Exercise: at which pressure does the mean nearest-neighbour distance of InCuH2O2 (P-4m2) reach 1.448 Å, within 0.001 Å? We answer this with PBE calculations in GPAW 26.7.0. Consider only 0, 2, 4, 6 and 8 GPa, since runs at any other setting are not possible here.

The run at 0 GPa returns 1.466 Å. With the value too high, the next setting is chosen on the side indicated by the fact that pressure usually brings the atoms closer together. This is 4 GPa, and the result is 1.453 Å. From the last two runs, a linear estimate gives 5.5 GPa. The run at the nearest setting, 6 GPa, yields 1.448 Å. Since this agrees with the target 1.448 Å within the tolerance, the search stops here.